The question is which of 12 crystals that contain carbon reaches a mean nearest-neighbour distance of 2.252 Å, to within 0.010 Å. Each candidate is calculated in turn using mBEEF in VASP.

The mean atomic mass is already known for each candidate and is listed in the table below.

| candidate | structure | mean atomic mass (u) |
|---|---|---|
| Nb4VC2N3 | P-6m2 | 49 |
| Nb2C | CdI2 type | 66 |
| TaNbWC3 | P3m1 | 82 |
| SiC | wurtzite | 20 |
| TiNbAlC | P-3m1 | 45 |
| Ti3VC4 | I4/mmm | 30 |
| Mg2Sc6C | Fm-3m | 37 |
| ZrNbWC3 | P3m1 | 67 |
| Si2GeC | Cm | 35 |
| Hf2C | CdI2 type | 123 |
| Ti3MoC4 | I4/mmm | 36 |
| Nb2VC3 | P-3m1 | 45 |

For crystals that contain carbon, earlier results show that a higher mean atomic mass mostly goes with a larger mean nearest-neighbour distance, and the choice of candidates followed this trend.

We start with Nb2VC3, which gives a mean nearest-neighbour distance of 2.165 Å.

Since the value is too low, the next candidate is ZrNbWC3, with a higher mean atomic mass of 67 u. Its result is 2.221 Å.

A linear estimate from the last two results points to a mean atomic mass of about 79 u. The closest remaining candidate is TaNbWC3, with 82 u, which gives 2.191 Å.

The result for TaNbWC3 moved away from the target, against the rule of thumb, so the mean atomic mass is not all that counts. The search continues. Since the value is too low, the next candidate is Hf2C, with a higher mean atomic mass of 123 u. Its result is 2.250 Å.

This is within the tolerance, and the search ended after four runs with this crystal.